Among 17 crystals of four elements, a crystal is sought whose maximum zone-centre phonon frequency without LO shift is 894 cm⁻¹ ± 20 cm⁻¹. Candidates are calculated one by one with MACE-MPA-0 in MACE 0.3.16.

The following table gives the known mean atomic mass of all candidates.

| candidate | structure | mean atomic mass (u) |
|---|---|---|
| Cu2GeSnO4 | P-3m1 | 47.8 |
| CsNdNi4As4 | C2/m | 81.2 |
| ZnSnBiP | Pmm2 | 106.0 |
| SrNb2SnO6 | P4/mmm | 48.8 |
| ZnCdSnO4 | Imma | 51.5 |
| ZrTiGe2O6 | P4mm | 38.0 |
| ZrSn2Pb3O9 | P-3m1 | 72.9 |
| Ti4In2BO | P-3m1 | 56.0 |
| BaSrZr2O6 | Fm-3m | 50.3 |
| La2ScAlO6 | P-6m2 | 44.6 |
| MgHf4Al6Au | C2/m | 91.4 |
| GaInB2N4 | Amm2 | 32.8 |
| Y2TaSbO8 | Cm | 50.7 |
| Zr3Ta3Al2C4 | P3m1 | 76.5 |
| GaBiSbAs | R3m | 118.8 |
| SrCaZr2O6 | Fm-3m | 40.6 |
| NiIrRuSi6 | P3m1 | 57.8 |

Earlier results for crystals of four elements show that those with a higher mean atomic mass mostly have a lower maximum zone-centre phonon frequency without LO shift. This guides the choice of the next candidate. MgHf4Al6Au is calculated first. Its maximum zone-centre phonon frequency without LO shift is 441 cm⁻¹. Too low. Next: La2ScAlO6, with a lower mean atomic mass (44.6 u). Result: 819 cm⁻¹. From a straight line through the two latest results, the mean atomic mass sought is about 35.3 u, so GaInB2N4, whose mean atomic mass of 32.8 u is nearest among those remaining, is calculated next. It gives 894 cm⁻¹. This crystal is the one sought, and the search ends after three runs.